Matching a target formation energy within crystals that contain vanadium

The task is to find, among 9 crystals that contain vanadium, one with a formation energy of -2.12 eV/atom to within 0.09 eV/atom. I run PBEsol in the unnamed plane-wave code for one candidate after another.

The mean nearest-neighbour distance of each candidate is known from earlier calculations and is listed below.

```
candidate	mean nearest-neighbour distance (Å)
HfNbVN3 (I4mm)	2.09
HfNbVWO8 (Pmmm)	1.99
VPb2SbO6 (P4/mmm)	2.13
Mg4VO5 (I4/m)	2.10
Zr2VC3 (P-3m1)	2.22
Nb5V4W (P4/mmm)	2.72
TiV2MoO8 (P-1)	1.94
TiVGe4 (F222)	2.58
Ca3V2O8 (C2/m)	1.84
```

For crystals that contain vanadium, earlier results link a larger mean nearest-neighbour distance to a higher formation energy in most cases. I pick candidates with this in mind.

First I calculate Ca3V2O8 and get -2.89 eV/atom. The result is below the target. Next is HfNbVN3, with a larger mean nearest-neighbour distance of 2.09 Å, which gives -1.37 eV/atom. A linear estimate from the last two results gives a mean nearest-neighbour distance of roughly 1.97 Å. The closest remaining candidate is HfNbVWO8 (1.99 Å), which yields -2.53 eV/atom. No untried candidate has a mean nearest-neighbour distance in the window from 1.99 Å to 2.09 Å, which is where the results and the search rule point. I therefore end the search after three runs. The nearest value came from HfNbVWO8: -2.53 eV/atom.